At which biaxial strain in the (0001) plane does the in-plane stress of PtSn3Se8 (P-3m1) reach -2.692 GPa, within 0.200 GPa? This is answered with rev-vdW-DF2 calculations in VASP 6.6.1. Calculations can be carried out only at the following settings: -2, -1, +1 and +2 %.

The first run, at -1 %, gives -1.225 GPa. At this stage the value is too high. Given that more stretching needs more tensile stress, -2 % is the setting to try next, and it gives -2.565 GPa. The target of -2.692 GPa is met at -2 %, with -2.565 GPa, after two runs.